At which biaxial strain in the (0001) plane does the mean nearest-neighbour distance of HfTi6C7 (R-3m) reach 2.1134 Å, within 0.0020 Å? GFN1-xTB calculations in tblite answer this. Only -4.5, -3, -1.5 and 0 % are available as settings for the runs.

At 0 %, the first calculation yields 2.1402 Å.

The current result is too high. We use the fact that stretching a crystal usually moves its atoms apart and choose -3 % as the next setting. This run gives 2.1142 Å.

That is close enough to the target 2.1134 Å, and the search ends. It takes two runs in total.